**Finding the crystal among copper-doped crystals with the wanted substitution energy**

Among 12 copper-doped crystals, we are looking for a substitution energy of 2.135 eV, within 0.200 eV, calculating one candidate after another with PBEsol in the unnamed plane-wave code. The table below collects the distance to the site's neighbours of each candidate, taken from earlier calculations.

| candidate | crystal structure | defect | mean distance to neighbours (Å) |
|---|---|---|---|
| GaN | zinc blende | Cu-doped, cell of 32 atoms | 1.9728 |
| Co3NiSi3Ge | R3 | Cu-doped, cell of 32 atoms | 2.5482 |
| Ni3PdSi4 | Pm | Cu-doped, cell of 32 atoms | 2.5371 |
| AuPt | WC type | Cu-doped, cell of 36 atoms | 2.7827 |
| SiC | zinc blende | Cu-doped, cell of 54 atoms | 1.9931 |
| FeNi6Pt | Fm-3m | Cu-doped, cell of 32 atoms | 2.5303 |
| ZnSiN2 | Pna2_1 | Cu-doped, cell of 32 atoms | 2.0359 |
| CoF2 | P4_2/mnm | Cu-doped, −1.6% biaxial strain in the (001) plane, cell of 24 atoms | 2.0762 |
| Ag | fcc | Cu-doped, cell of 27 atoms | 2.8241 |
| Al2Au | antifluorite | Cu-doped, cell of 48 atoms | 2.4958 |
| Fe2B | I4/mcm | Cu-doped, cell of 24 atoms | 2.4720 |
| Al2GaCo3 | P4/mmm | Cu-doped, cell of 24 atoms | 2.4533 |

In earlier results for copper-doped crystals, those with a larger distance to the site's neighbours have tended to show a lower substitution energy, and we use that to choose the next candidate.

We began with Cu-doped FeNi6Pt, whose substitution energy comes out at 0.039 eV. The value is too low, so we went for Cu-doped CoF2, which has a smaller distance to the site's neighbours of 2.0762 Å. It gives 0.233 eV. To bring the value up to the target, we chose a crystal with a smaller distance to the site's neighbours, namely Cu-doped SiC at 1.9931 Å. The result is 4.952 eV. Drawing a straight line through the two latest results, the target should sit at a distance to the site's neighbours of roughly 2.0427 Å. Among those left, Cu-doped ZnSiN2 is nearest at 2.0359 Å. Its result is 2.272 eV. This is the one we were looking for, found after four runs.